# The biaxial strain in the (100) plane needed for a target volume per atom in W3Mo (P2/m)

This search looks for the biaxial strain in the (100) plane at which the volume per atom of W3Mo (P2/m) hits 15.73 Å³ to within 0.02 Å³, using PBE as implemented in GPAW. Calculations can be done at -2.4, -1.6, -0.8 and 0 %, and at no other setting.

The first run, at −0.8 %, gives 15.88 Å³. The current result is too high. It helps to recall that stretching a crystal usually gives it more volume. Following that, we moved to −2.4 %, with a result of 15.60 Å³. A straight line through the last two runs reaches the target at about −1.66 %. The nearest setting we can use is −1.6 %, and it gives 15.74 Å³. That is within the tolerance, so the search ends here.